We ask at which biaxial strain in the (0001) plane the maximum zone-centre phonon frequency without LO shift of MgZnTe2 (P3m1) reaches 270.68 cm⁻¹, within 0.80 cm⁻¹, and answer this with PBEsol calculations in VASP 6.6.1. Runs are available at -1.6, -0.8, 0, +0.8 and +1.6 % and at no other settings.

At 0 %, the starting point, the result is 262.81 cm⁻¹.

That falls short of the target. To find out which way the setting should move, we ran a second calculation at -1.6 %, which gives 271.04 cm⁻¹.

This meets the target: at -1.6 %, the result is 271.04 cm⁻¹, after two runs in total.